Finding the strain along [001] under uniaxial stress at which Y2TaNbO8 (C2) reaches a given transverse strain

At which strain along [001] under uniaxial stress does the transverse strain of Y2TaNbO8 (C2) reach 0.5 %, within 0.1 %? Calculations with PBEsol in the unnamed plane-wave code answer this. The possible settings are -1.5, -0.75, +0.75 and +1.5 %, and no others.

A first calculation at +0.75 % yields -0.2 %.

The value so far is too low. Since a crystal that is stretched in one direction usually shrinks across it, the next setting is -0.75 %, which gives 0.2 %.

From a straight line through the last two runs, the estimate is -1.87 %. The run at -1.5 %, nearest to it, gives 0.5 %.

The result is within tolerance, which ends the search after three runs.

All runs, in the order made:

| strain (%) | transverse strain (%) |
|---|---|
| 0.75 | -0.2 |
| -0.75 | 0.2 |
| -1.5 | 0.5 |